Goal: among 14 films with (11-20) faces that contain carbon, find one whose electron affinity is 3.63 eV, allowing 0.09 eV either way. We run r2SCAN in GPAW for one candidate at a time. We start from the band gap of the candidates, which earlier calculations have already provided.

| candidate | crystal structure | film | band gap (eV) |
|---|---|---|---|
| Si3Ge2SnC2(11-20) | P3m1 | 3.6 Å | 1.170 |
| GePb3C2(11-20) | P3m1 | 5.9 Å | 0.476 |
| Si2Ge2SnC(11-20) | P3m1 | 7.6 Å | 0.156 |
| Si3Ge4C(11-20) | P3m1 | 3.7 Å | 0.867 |
| Cs2PtC2(11-20) | P-3m1 | 11.5 Å | 1.122 |
| Al2CO(11-20) | P-6m2 | 3.5 Å | 2.567 |
| TiSiC2(11-20) | P3m1 | 4.9 Å | 0.592 |
| BaMgC2O6(11-20) | R-3m | 10.1 Å | 4.447 |
| TiSi3C4(11-20) | P3m1 | 7.8 Å | 1.003 |
| NbSiC2(11-20) | R3m | 6.4 Å | 0.151 |
| Ge3Sn2C(11-20) | P3m1 | 3.9 Å | 0.527 |
| Na2PtC2(11-20) | P-3m1 | 4.5 Å | 0.985 |
| HfSiC2(11-20) | P3m1 | 5.0 Å | 0.648 |
| TaSiC2(11-20) | R3m | 6.4 Å | 0.322 |

To choose among the candidates, we lean on earlier results for films with (11-20) faces that contain carbon. In those, a larger band gap mostly came with a smaller electron affinity.

Our first calculation is for TaSiC2(11-20). The result is 4.02 eV. That is too high. The next candidate, HfSiC2(11-20), has a larger band gap (0.648 eV) and gives 3.06 eV. Drawing a straight line through the last two points, the target should be near a band gap of 0.454 eV. We take GePb3C2(11-20) (0.476 eV), the nearest one left, and get 3.73 eV. The result is above the target, so we move to a larger band gap and try TiSiC2(11-20), at 0.592 eV. It gives 3.69 eV. This crystal meets the target of 3.63 eV within the tolerance, and the search ends.